### Finding the pressure that gives Zr3Si3N8 (C2) its wanted band gap

This search asks at which pressure Zr3Si3N8 (C2) reaches a band gap of 1.44 eV, within 0.01 eV. GPAW with WC supplies the values. The crystal structures come from an earlier relaxation with r2SCAN. The available runs use 0, 4, 8 and 12 GPa, and nothing lies in between.

We start at 4 GPa and obtain 1.50 eV. We need a second point, because the value is too high and one run does not show the way. At 8 GPa we get 1.46 eV.

The value moves toward the target without reaching it. A run further on, at 12 GPa, returns 1.44 eV. This meets the target of 1.44 eV within the tolerance, after three runs in total.